Target for this search: a lattice parameter c of 3.6024 Å for CuAu (P4/mmm), within 0.0020 Å, set by choosing the share of Au replaced by Ag. The runs are done with PET-MAD-S 1.6 in UPET. Runs are possible only at the following settings: 0, 6.25, 12.5 and 25 %.

The search begins at 12.5 %, which gives 3.5789 Å.

Since the value is too low and a single run gives no direction, 6.25 % is tried next, with a result of 3.5692 Å.

Following a linear estimate from the last two results, the target lies near 27.6 %, so the next run is at 25 %. It gives 3.6032 Å.

That is close enough to 3.6024 Å, and the search stops after three runs.